# Finding the biaxial strain in the (001) plane that gives Si2GeSnO8 (Imm2) a set density

Using SevenNet-l3i5 in SevenNet 0.13.0, we searched for the biaxial strain in the (001) plane giving a density of 5.29 g/cm³ for Si2GeSnO8 (Imm2), to within 0.02 g/cm³. Only the settings -2, -1, 0, +1 and +2 % were accessible to the calculations.

At 0 %, the first result was 5.44 g/cm³. The value was too high. Since stretching a crystal usually lowers its density, the next run used +1 %, which gave 5.37 g/cm³.

A linear estimate from the last two runs put the target near +2.1 %, so we ran at +2 %, the closest setting available. It gave 5.29 g/cm³. This met the target of 5.29 g/cm³ within the tolerance after three runs in total.